### Band gap target across crystals that contain germanium

Goal: among 15 crystals that contain germanium, find one with a band gap of 2.99 eV, within 0.20 eV. Band gap is calculated one candidate at a time with mBJ in VASP 6.6.1. Geometry came from a prior r2SCAN relaxation.

Mean atomic mass is already known for all candidates:

```json
[
  {"candidate": "PdRuGe2", "structure": "Pmn2_1", "mean atomic mass (u)": 88.2},
  {"candidate": "CsGeI3", "structure": "R3m", "mean atomic mass (u)": 117.2},
  {"candidate": "ZrGeO4", "structure": "Cmmm", "mean atomic mass (u)": 38.0},
  {"candidate": "Zn2GePb2O8", "structure": "C2/m", "mean atomic mass (u)": 57.4},
  {"candidate": "Mg2GeSnO6", "structure": "R3", "mean atomic mass (u)": 33.6},
  {"candidate": "Zr3GeO8", "structure": "Pmmm", "mean atomic mass (u)": 39.5},
  {"candidate": "ZnCdSiGeO6", "structure": "Pc", "mean atomic mass (u)": 37.4},
  {"candidate": "GeSn3Se4", "structure": "I4/mmm", "mean atomic mass (u)": 93.1},
  {"candidate": "SiGe", "structure": "Pmm2", "mean atomic mass (u)": 50.4},
  {"candidate": "MgGe2SnN4", "structure": "Cm", "mean atomic mass (u)": 43.0},
  {"candidate": "Si10GeSn5", "structure": "P2", "mean atomic mass (u)": 59.2},
  {"candidate": "Sc2GeSnO7", "structure": "Cm", "mean atomic mass (u)": 35.7},
  {"candidate": "Si5Ge2PbC4", "structure": "R3", "mean atomic mass (u)": 45.1},
  {"candidate": "CdGeN2", "structure": "I-42d", "mean atomic mass (u)": 53.3},
  {"candidate": "ZnGeAsP", "structure": "I2_12_12_1", "mean atomic mass (u)": 61.0}
]
```

Guide for the selection: in earlier results for crystals that contain germanium, mean atomic masses and band gaps mostly move in opposite directions. Run 1, Zn2GePb2O8: 1.88 eV. Result too low. Next candidate MgGe2SnN4, mean atomic mass 43.0 u, lower than before. Result 1.86 eV. Against expectation, MgGe2SnN4 lands further from the target. So mean atomic mass is not the only factor. Result too low. Next candidate Sc2GeSnO7, mean atomic mass 35.7 u, lower than before. Result 5.45 eV. Line through the last two results: mean atomic mass ≈ 40.7 u. Nearest candidate left is Zr3GeO8 at 39.5 u. It gives 2.81 eV. Target met. This crystal ends the search after four runs.